The aim is to find the biaxial strain in the (001) plane that gives YIn4N5 (I4/m) a mean nearest-neighbour distance of 2.3009 Å, within 0.0030 Å. This is worked out with a series of calculations using r2SCAN in VASP 6.6.1. Only -1.5, -0.75, 0, +0.75 and +1.5 % are available as settings for the runs.

The search opens at 0 %, with a result of 2.2886 Å. The value so far is too low. Since stretching a crystal usually moves its atoms apart, the next setting to try is +0.75 %, which gives 2.3008 Å. This is close enough to the target of 2.3009 Å, and the search stops.